At which share of Se replaced by S does the lattice parameter b of VSnSe4 (single layer) reach 6.380 Å, within 0.020 Å? We answer this with PBEsol calculations in VASP. Runs can be performed at 0, 25, 50, 75 and 100 %, but not at any intermediate setting.

Our first run is at 0 % and gives 6.614 Å.

The first run used an end setting of the range and gave a value that is too high, so only settings on one side remain. We therefore continue with 50 %, which gives 6.394 Å.

That result meets the target of 6.380 Å within the tolerance, and we stop after two runs.